Ta3Nb2C5 (R-3m): finding the biaxial strain in the (0001) plane that gives a target in-plane stress

The aim is to find the biaxial strain in the (0001) plane at which the in-plane stress of Ta3Nb2C5 (R-3m) reaches −2.451 GPa, within 0.400 GPa. Calculations with PET-MAD-S 1.6 in UPET are used to answer this. Only the settings -1, -0.5, +0.5 and +1 % were available for the runs.

The first run, at −0.5 %, gives −1.726 GPa.

At this point the result is too high. It is known that more stretching needs more tensile stress. This points the search toward −1 %, where the value is −3.565 GPa.

Both neighbouring settings, −1 % and −0.5 %, miss the tolerance, although the target of −2.451 GPa lies between their results. The search therefore reports −0.5 % as the closest, with −1.726 GPa. Interpolating linearly between the two results gives an estimate of about −0.70 %.